At which strain along [100] under uniaxial stress does the uniaxial stress of TiMoTeSe3 (P2_1/m) reach 0.54 GPa, within 0.10 GPa? Calculations with rev-vdW-DF2 in VASP answer this. At settings other than -1, -0.5, +0.5 and +1 %, no runs can be done.

First run: -1 %, giving -1.24 GPa. Next is +0.5 %, chosen because more stretching needs more tensile stress and the value so far is too low. It gives 0.59 GPa. The target of 0.54 GPa is met within the tolerance, and the search is complete after two runs. By interpolation, the setting for exactly 0.54 GPa is roughly +0.459 %.